# Minimum direct gap as a selection criterion for crystals with the spinel structure

Which of 11 crystals with the spinel structure has a minimum direct gap of 1.98 eV, within 0.20 eV? The minimum direct gap is calculated with HSE06 in VASP 6.6.1, one candidate at a time. The crystal structures were relaxed beforehand with PBEsol.

Known mean atomic masses of the candidates:

```
candidate,mean atomic mass (u)
MgSc2S4,34.64
MgAl2S4,29.50
ZnIn2S4,60.47
ZnIn2O4,51.29
MgIn2S4,54.60
ZnGa2O4,38.40
Al2CdS4,42.09
MgSc2Se4,61.44
ZnAl2O4,26.19
Mg2SiO4,20.10
Sc2ZnS4,40.50
```

For crystals with the spinel structure, earlier results suggest that a higher mean atomic mass usually comes with a smaller minimum direct gap, so the choice follows that trend.

The first candidate is Al2CdS4. Its minimum direct gap comes out as 3.55 eV. A candidate with a higher mean atomic mass should bring the value down. The next one is MgIn2S4, whose mean atomic mass is 54.60 u, and it gives 2.79 eV. The value is too high. Moving to a higher mean atomic mass, we calculate MgSc2Se4, whose mean atomic mass is 61.44 u, and obtain 2.03 eV. This matches the target of 1.98 eV within the tolerance. The crystal sought has been found.